### How to pick, from crystals that contain iridium, a crystal with a chosen mean nearest-neighbour distance

Which of 12 crystals that contain iridium has a mean nearest-neighbour distance of 1.8980 Å, within 0.0300 Å? We calculate the mean nearest-neighbour distance with PBE in VASP, one candidate at a time. The table below gives the mean atomic mass of each candidate, which we know beforehand.

| candidate | mean atomic mass (u) |
|---|---|
| Al5CuIr (P-6m2) | 55.8 |
| RhIr5 (Pmm2) | 177.3 |
| NiIr3Si8 (Pmmm) | 71.7 |
| IrMoO5 (Amm2) | 52.6 |
| CoIrSi2 (Pmc2_1) | 76.8 |
| CaIrSO2 (P4/mmm) | 59.3 |
| Co2Ir (P3m1) | 103.4 |
| Co2NiIrAs2 (P-62m) | 86.4 |
| IrRu3 (P-6m2) | 123.9 |
| CoIr3C (P4/mmm) | 129.5 |
| TiIrO4 (Pmmm) | 50.7 |
| Ni3IrGe4 (P2_1/m) | 82.4 |

Earlier results for crystals that contain iridium show that those with a higher mean atomic mass mostly have a larger mean nearest-neighbour distance. We can use this to guide our choice.

We start with CoIrSi2. The calculation gives 2.3098 Å. We are above the target, so we go to IrMoO5, whose mean atomic mass of 52.6 u is lower. This gives 1.8971 Å. This lies within the tolerance, so the search ends with this crystal.